This part of the report searches 11 crystals of space group P4/mmm for one with a density of 4.72 g/cm³, within 0.10 g/cm³, and the density of each candidate is calculated in turn with SevenNet-0+D3(BJ) in SevenNet 0.13.0.

The table below lists the known mean atomic mass of all the candidates.

| candidate | mean atomic mass (u) |
|---|---|
| MgSc2ZrO6 | 30.1 |
| CaSc2ZrO6 | 31.7 |
| Ca6SiGeO2 | 37.3 |
| CaSn2PbO6 | 58.1 |
| Sc2ZrPbO6 | 48.4 |
| NaZr2BiO6 | 51.0 |
| Ca2HfSnO6 | 47.3 |
| LiZr2BiO6 | 49.4 |
| GaAlN2 | 31.2 |
| Ba3Zr2HfO9 | 61.1 |
| NaSn2BiO6 | 56.5 |

Among crystals of space group P4/mmm, previous results suggest that when the mean atomic mass is higher, the density is mostly higher too, so this relation was used to select candidates.

The first calculation was done for Ca6SiGeO2, and the result is 3.05 g/cm³. Since the result is too low, I chose a crystal with a higher mean atomic mass next, namely NaZr2BiO6 (51.0 u), and it gives 6.01 g/cm³. According to a straight line through the last two results, a mean atomic mass of about 45.0 u should meet the target. The closest of the remaining crystals is Ca2HfSnO6, with 47.3 u, which gives 5.86 g/cm³. This brings the search to an end without a result. The computed values and the rule behind the search point to a mean atomic mass from 37.3 u to 47.3 u for the crystal we want, and the list of untried candidates contains nothing in that window. The closest we came was Ca2HfSnO6, at 5.86 g/cm³.